# Finding a target effective hole mass among crystals that contain sulfur

Among 10 crystals that contain sulfur, we look for an effective hole mass of 0.514 mₑ, to within 0.020 mₑ, running LDA (VWN) in FLEUR MaX-R8.1 for one candidate after another. Structures used here were relaxed beforehand with PBE+D3(BJ). The band gap of each candidate is known from earlier calculations, as listed below.

```
candidate,structure,band gap (eV)
Ga4Te3S,P3m1,0.348
Sn3SeS5,P3m1,0.639
ZrHfS4,P-3m1,0.566
HfPtS4,P2/m,0.552
ZrSnSe2S2,P3m1,0.331
Hf3Se2S4,P3m1,0.344
ZrPtS4,P2/m,0.479
MoSeS,P6_3mc,0.612
Sn3Se4S2,R3,0.451
WSeS,P-3m1,0.644
```

For crystals that contain sulfur, a larger band gap has mostly gone with a larger effective hole mass in earlier results. The choice is guided by that. For Ga4Te3S, the first candidate, the effective hole mass is 0.286 mₑ. Since the result falls short of the target, ZrPtS4 follows, with a larger band gap of 0.479 eV, and yields 0.505 mₑ. That matches the target of 0.514 mₑ, so this is the crystal the search was looking for. Total: two runs.